# The biaxial strain in the (100) plane that gives Sr3CdFe2O6 (C2/m) a chosen mean nearest-neighbour distance

The target is a mean nearest-neighbour distance of 2.144 Å for Sr3CdFe2O6 (C2/m), within 0.002 Å. The setting to vary is biaxial strain in the (100) plane. Each run uses PW91 in SIESTA. The settings at which a calculation may be performed are restricted to -1.6, -0.8, 0, +0.8 and +1.6 %.

The first run is at 0 %. It gives 2.136 Å.

So far the result was too low. It is known that stretching a crystal usually moves its atoms apart. That pointed to +1.6 % as the next setting. The run gave 2.148 Å.

A linear estimate puts the target near +1.07 %. The nearest setting available is +0.8 %. There the result is 2.143 Å.

The search ends at +0.8 %. The value there is 2.143 Å, which meets the target.